Screening crystals of the CsCl type by formation energy

Which of 9 crystals of the CsCl type has a formation energy of −2.859 eV/atom, within 0.100 eV/atom? We calculate the formation energy for one candidate at a time, with LDA in the unnamed plane-wave code. We already know the mean atomic mass for each candidate:

```
candidate  mean atomic mass (u)
SrO                        51.8
AuZn                      131.2
KF                         29.0
SrTe                      107.6
ScPd                       75.7
CaO                        28.0
BaO                        76.7
BaS                        84.7
CuZn                       64.5
```

Earlier results for crystals of the CsCl type show that those with a higher mean atomic mass mostly have a higher formation energy. We use this to guide the choice.

BaO goes first. It gives −2.608 eV/atom. This is too high. So we pick a crystal with a lower mean atomic mass: CuZn, with 64.5 u. It gives −0.106 eV/atom. Against expectation, CuZn takes us further from the target. Other factors besides the mean atomic mass matter. We keep searching. We need a lower value, so we move to a lower mean atomic mass. CaO has 28.0 u and gives −2.895 eV/atom. This is the crystal we are looking for, so the search ends.